This search looked for the thickness of a film with (001) faces that brought the mean nearest-neighbour distance of FeNi (Pmma) to 2.4898 Å, within 0.0020 Å, using MACE-MPA-0 calculations in MACE. Runs were possible only at 4.3, 8.6, 12.9 and 17.2 Å.

A first run was made at 12.9 Å, giving 2.4832 Å. Since the result was too low and a single run did not show the direction, 4.3 Å was tried next. The value there was 2.4296 Å. Since the value had moved away from the target, the next setting was 17.2 Å, in the other direction. It gave 2.4889 Å. That value was close enough to 2.4898 Å, and the search stopped there, having taken three runs.